At which biaxial strain in the (001) plane does Ga3AsP2O12 (C2) attain a density of 3.700 g/cm³ (tolerance 0.009 g/cm³)? This is addressed with PBEsol calculations performed in VASP. Calculations are available only at the following settings: -1.6, -0.8, 0, +0.8 and +1.6 %.

The first run, at 0 %, gives 3.743 g/cm³. The current value is too high. Since stretching a crystal usually lowers its density, the next run uses +1.6 % and gives 3.654 g/cm³. A straight line through the last two runs reaches the target at about +0.77 %. The nearest available setting, +0.8 %, gives 3.698 g/cm³. This lies within the tolerance, and the search ends.

All runs described above are listed below in the order performed.

| strain (%) | density (g/cm³) |
|---|---|
| 0 | 3.743 |
| 1.6 | 3.654 |
| 0.8 | 3.698 |